Search among 14 crystals that contain sulfur for one with a mean nearest-neighbour distance of 2.697 Å, with a tolerance of 0.010 Å. The mean nearest-neighbour distance of each candidate is calculated in turn, with PET-OMat-S+D3(BJ) in UPET.

Below, each candidate with its mean atomic mass, which is known beforehand.

| candidate | mean atomic mass (u) |
|---|---|
| SnSeS (Cm) | 76.6 |
| Ga2AgSbS5 (P3m1) | 58.8 |
| AlGa2In3Se4S2 (Cm) | 74.2 |
| CsPt2S3 (R-3m) | 103.2 |
| SnS2 (Pa-3) | 60.9 |
| MgCd2HgTe2S2 (Cm) | 96.1 |
| In6Se5S (Cm) | 93.0 |
| Sb2S3 (R-3m) | 67.9 |
| Bi2Sb2TeSe4S (Pm) | 113.7 |
| CdS (rock salt) | 72.2 |
| Mg3Cd3Te4S2 (Pm) | 82.1 |
| Bi2SeS2 (P-3m1) | 112.2 |
| Bi4Sb2Te3Se4S2 (P-1) | 122.8 |
| HfSn2S6 (P-3m1) | 67.6 |

Previous data on crystals that contain sulfur link a higher mean atomic mass to a larger mean nearest-neighbour distance in most cases, and that steers which candidate comes next. CdS is calculated first and gives 2.713 Å. The result lies above the target, so the search moves to a lower mean atomic mass. HfSn2S6, at 67.6 u, gives 2.566 Å. The result lies below the target, so the search moves to a higher mean atomic mass. Sb2S3, at 67.9 u, gives 2.703 Å. That matches the target within tolerance, and the search ends with this crystal.